Which of 11 crystals that contain tungsten has a mean nearest-neighbour distance of 2.4699 Å, to within 0.0050 Å? I answer it with r2SCAN+D3(BJ) in VASP 6.6.1, one candidate after another.

Each candidate's mean atomic mass, already known beforehand, is in the table below.

```
candidate	structure	mean atomic mass (u)
WSe3	P6/mmm	105
WMoSe3S	P3m1	91
WMoSe3S	P2_1/m	91
WMoSe2S2	P-6m2	84
W4Se5S3	Cm	102
WMo3Se2S6	Pm	68
ReWSe2S2	P-6m2	99
PtW3Se3S5	P3m1	95
W3SnSe8	Imm2	108
WMoSeS3	Cm	76
WTeS	P-6m2	114
```

The choice follows a trend from earlier results for crystals that contain tungsten: a higher mean atomic mass mostly comes with a larger mean nearest-neighbour distance. I start with WTeS, which gives 2.5696 Å. The value is too high. Next is WMoSe2S2, with a lower mean atomic mass of 84 u, and it gives 2.4672 Å. It falls within the tolerance, so this crystal is the one, found after two runs.